Calculations with PBEsol in Quantum ESPRESSO 7.5 are used to find the biaxial strain in the (10-10) plane that brings the strain normal to the plane of Li9P2N (R-3m) to 0.61 % within 0.06 %. Calculations are available only at the following settings: -3, -1.5, +1.5 and +3 %.

The starting point is −1.5 %. The result there is 0.30 %.

The value so far is too low. Since a crystal that is stretched in a plane usually gets thinner across it, the next run uses −3 %, which gives 0.58 %. This satisfies the tolerance, and the search is concluded.